At which biaxial strain in the (0001) plane does the minimum direct gap of CaH2O2 (P-3m1) reach 3.992 eV, within 0.020 eV? Calculations with PBEsol+D3(BJ) in PySCF answer this. Structure relaxation was done separately, with PBE+D3(BJ). Calculations can be run at 0, +1.5, +3 and +4.5 % and at no other settings.

A first run at 0 % yields 4.114 eV.

The value from the first run, made at an end of the range, is too high. The settings left all lie on one side. The next run uses +1.5 % and yields 3.988 eV.

The result lies within the tolerance of the target, and the search stops after two runs.

By interpolation, the setting for exactly 3.992 eV is about +1.45 %.